**Finding the strain along [001] under uniaxial stress that gives AlHO2 (Pa-3) a chosen band gap**

For AlHO2 (Pa-3) I look for the strain along [001] under uniaxial stress at which the band gap comes to 6.52 eV, within 0.01 eV, using SCAN calculations in VASP. Keep in mind that the only settings I am able to compute are 0, +0.8, +1.6 and +2.4 %.

My first calculation is at +0.8 %. It gives 6.45 eV. The result lies below the target, and a second run is needed to find the direction. At 0 % it comes out at 6.52 eV. The result lies within the tolerance of the target, so I am done after two runs.